Question: which biaxial strain in the (0001) plane gives ZrHfSeC (R3m) a mean nearest-neighbour distance of 2.4053 Å, within 0.0030 Å? It is answered by runs with WC in SIESTA 5.4.2. The setting must be one of -2.4, -1.2, 0, +1.2 and +2.4 %, as no other runs are possible.

To begin, −2.4 % is tried, giving 2.3941 Å. Known from physics: stretching a crystal usually moves its atoms apart. With the current value too low, the search moves to 0 % and obtains 2.4189 Å. Drawing a straight line through the last two results puts the target at about −1.3 %, so −1.2 % is run next and gives 2.4061 Å. That result is close enough to the target of 2.4053 Å, and the search stops after three runs.

For reference, here are all the runs in the sequence in which they were made.

\begin{tabular}{lr}
\hline
strain (\%) & mean nearest-neighbour distance (Å) \\
\hline
-2.4 & 2.3941 \\
0 & 2.4189 \\
-1.2 & 2.4061 \\
\hline
\end{tabular}